### Searching crystals of four elements for a target density

Which of 11 crystals of four elements has a density of 3.25 g/cm³, within 0.30 g/cm³? The density is calculated for one candidate at a time with r2SCAN in VASP 6.6.1. The following table gives the mean atomic mass, already known, for each candidate.

\begin{tabular}{lrr}
\hline
candidate & structure & mean atomic mass (u) \\
\hline
AlIn3Sb2P2 & Amm2 & 85 \\
Zr2HfMoN4 & Pmm2 & 64 \\
Nb2WCN2 & I4mm & 68 \\
K3NaCrCl6 & R-3m & 37 \\
LaAl2Bi5O12 & Cm & 71 \\
Si2GeSnO8 & Pmmm & 31 \\
TaNb3N4O4 & Cm & 48 \\
Sn4PbTe4Se & I4/mmm & 127 \\
TaMo3CN & Cm & 82 \\
Sr2HfTiO6 & C2/m & 50 \\
Ga8GeSnO16 & P-1 & 39 \\
\hline
\end{tabular}

Earlier results for crystals of four elements show that those with a higher mean atomic mass mostly have a higher density. This guides the choice. We begin with K3NaCrCl6. Its density comes out as 2.12 g/cm³. The result lies below the target. A crystal with a higher mean atomic mass comes next, TaNb3N4O4 (48 u), and gives 5.94 g/cm³. A straight line through the last two results puts the target at a mean atomic mass of about 40 u. Of the remaining candidates, Ga8GeSnO16 comes nearest (39 u) and gives 5.69 g/cm³. No untried candidate has a mean atomic mass between 37 u and 39 u, which is where the results and the search rule place the wanted crystal. The search therefore stops here. Of all results, the one for K3NaCrCl6 came closest, with 2.12 g/cm³.